**Crystals of the Cu3Au type screened for a target density**

The task is to find, among 10 crystals of the Cu3Au type, a crystal with a density of 7.53 g/cm³, within 0.60 g/cm³. Candidates are calculated one after another with CHGNet 0.3.0 in the chgnet package.

The table below lists the candidates together with their mean atomic mass, which is already known.

\begin{tabular}{lr}
\hline
candidate & mean atomic mass (u) \\
\hline
TiCo3 & 56 \\
NiCu3 & 62 \\
VPt3 & 159 \\
Sr3Ca & 76 \\
Cu3Au & 97 \\
ZnAg3 & 97 \\
Mg3Cd & 46 \\
MnPt3 & 160 \\
La3Tl & 155 \\
Au3Pd & 174 \\
\hline
\end{tabular}

Earlier results for crystals of the Cu3Au type show that those with a higher mean atomic mass mostly have a higher density. This guides the choice of the next candidate.

The calculation for Cu3Au, the first candidate, yields 11.99 g/cm³. Since the value lies above the target, TiCo3 follows, with its lower mean atomic mass of 56 u. It yields 8.03 g/cm³. This crystal is therefore the one that was sought, and the search ends here.